## Which of the crystals that contain lanthanum has the wanted effective electron mass

I am looking for a crystal among 13 crystals that contain lanthanum whose effective electron mass is 0.267 mₑ, within 0.020 mₑ. Each candidate is calculated in turn with PBEsol in CP2K. Earlier calculations already give the band gap for every candidate. These values are collected in the following table.

| candidate | structure | band gap (eV) |
|---|---|---|
| LaTlSe2 | R-3m | 1.2 |
| NaLaZr2O6 | P4/mmm | 3.0 |
| LaZr2CuO6 | P4/mmm | 0.6 |
| LaScTa2O8 | I-4 | 3.8 |
| La3YO6 | Cm | 3.8 |
| La3YSc4O12 | Im-3m | 2.5 |
| KLaTaBiO6 | P4mm | 1.6 |
| La2O3 | P-3m1 | 3.7 |
| LaAlInN3 | P3m1 | 0.4 |
| La2YScO6 | P4/mmm | 1.7 |
| NaLaSn2O6 | I-42m | 1.5 |
| KLaTaInO6 | P4mm | 1.5 |
| LaSc2BiO6 | R32 | 1.7 |

Earlier results for crystals that contain lanthanum show that those with a larger band gap mostly have a larger effective electron mass. This guides the choice of the next candidate. The calculation for La2O3, the first candidate, gives 0.908 mₑ. Above target. The next choice is NaLaZr2O6, with a smaller band gap of 3.0 eV, giving 0.518 mₑ. A straight line through the last two results puts the target at a band gap of about 2.5 eV. Of those left, La3YSc4O12 comes nearest (2.5 eV). It gives 0.478 mₑ. That is too high, so the next candidate should have a smaller band gap: La2YScO6, with 1.7 eV. It gives 0.483 mₑ. Against the tendency, La2YScO6 moved the value away from the target. Band gap is clearly not all that counts. I continue. Since the value is too high, a smaller band gap is needed. NaLaSn2O6 has 1.5 eV and gives 0.268 mₑ. The search is complete after five runs, since this crystal is the one that was looked for.